At which biaxial strain in the (100) plane does the volume per atom of HfNb3N4 (Imm2) reach 10.944 Å³, within 0.020 Å³? This is determined by calculations with PBEsol in VASP. No settings other than 0, +1, +2 and +3 % were considered in the calculations.

The search is started at +3 %, where 11.084 Å³ is obtained. The next run used +2 %, which gave 10.931 Å³. This setting was chosen on the side indicated by physics, since stretching a crystal usually gives it more volume and the preceding value was too high. This value lies within the tolerance, so the search was concluded after two runs.